**Finding the pressure that gives Mg3ZnO4 (Pm-3m) a chosen electronic permittivity**

Calculations with PBEsol, run in the unnamed code, can tell us at which pressure the electronic permittivity of Mg3ZnO4 (Pm-3m) comes to 3.62, within a tolerance of 0.01. Only the following settings can be computed: 0, 5, 10, 15 and 20 GPa.

Starting at 0 GPa, the calculation returns 3.79. The first run already used a setting at one end of the available range, and its result came out too high. That leaves only settings on one side to try, so the next run uses 5 GPa. It gives 3.74.

A straight line through the last two runs reaches the target at about 17.0 GPa. The nearest available setting is 15 GPa, which gives 3.66. Drawing a straight line through the two most recent results points to about 20.0 GPa. We take the closest setting, 20 GPa, and get 3.63. That result lies within the tolerance, and the search ends here, after four runs.

For reference, all the runs mentioned so far are collected here in the order they were made.

| pressure (GPa) | electronic relative permittivity |
|---|---|
| 0 | 3.79 |
| 5 | 3.74 |
| 15 | 3.66 |
| 20 | 3.63 |